**Searching crystals of space group P-3m1 for a wanted elastic constant C44**

The task is to find a crystal among 9 crystals of space group P-3m1 whose elastic constant C44 is 114.08 GPa. A deviation of 6.00 GPa is allowed. We calculate one candidate after another with MACE-MPA-0 in MACE. The volume per atom of each candidate was calculated earlier. The next table gives these values.

```
candidate,volume per atom (Å³)
W2TeO9,14.20
Pb3SO2,20.84
Sc3GaCu4O8,12.76
Zr3HfV2N6,11.28
SnPb2Se3,29.35
ScAl2InO6,10.94
Li2HfN2,9.99
Ce2TiO6,12.21
HfW2MoN4,10.55
```

Earlier results for crystals of space group P-3m1 show a trend. Those with a larger volume per atom mostly have a lower elastic constant C44. We use this to choose the next candidate.

Pb3SO2 is calculated first. Its elastic constant C44 is 9.06 GPa.

We are below the target. Next is Li2HfN2, with a smaller volume per atom of 9.99 Å³. Its result is 115.55 GPa.

This is the crystal we were looking for. The search stops here.